For a set of 11 films that contain sulfur, the task is to find one with an electron affinity of 5.1 eV, within 0.1 eV. Candidates are calculated one by one with HSE06@PBE in GPAW. Before these calculations, the structures were relaxed with a different method, r2SCAN.

Earlier calculations provide the band gap of each candidate, as listed below.

| candidate | crystal structure | film | band gap (eV) |
|---|---|---|---|
| PbS(001) | rock salt | 11.8 Å | 1.9 |
| BaS(11-20) | NiAs type | 4.4 Å | 3.5 |
| LaSO(110) | Cmce | 5.4 Å | 3.2 |
| CdS(10-10) | NiAs type | 13.2 Å | 1.3 |
| ZnPbS2(11-20) | R3m | 3.9 Å | 2.9 |
| Na3SbS4(001) | I-43m | 14.2 Å | 3.1 |
| MgZnSeS(11-20) | P3m1 | 6.0 Å | 3.7 |
| KAuS(100) | Cmcm | 15.7 Å | 3.0 |
| ZnPbSeS(10-10) | P6_3mc | 10.2 Å | 1.9 |
| Cd2SeS(11-20) | P3m1 | 4.2 Å | 3.1 |
| Cd2HgTe2S(010) | Imm2 | 8.9 Å | 1.4 |

The choice was guided by earlier results for films that contain sulfur, among which those with a larger band gap mostly have a smaller electron affinity. ZnPbS2(11-20) is calculated first, with a result of 3.0 eV. Because this is too low, we move to a smaller band gap and calculate CdS(10-10), whose band gap is 1.3 eV. This gives 5.0 eV. This is within the tolerance, and the search ended after two runs with this crystal.